## Search over strain along [001] under uniaxial stress for the density of NbP (I4_1md)

Goal: find the strain along [001] under uniaxial stress at which the density of NbP (I4_1md) reaches 6.39 g/cm³, within 0.01 g/cm³. Calculations with PET-MAD-S 1.6 in UPET 0.3.1. Runs are possible only at -1.5, 0, +1.5 and +3 %.

The starting run, at 0 %, yields 6.43 g/cm³. Current result: too high. Because stretching a crystal usually lowers its density, +1.5 % is the setting to try next. The run gives 6.39 g/cm³. That meets the target of 6.39 g/cm³ within tolerance. Search closed after two runs.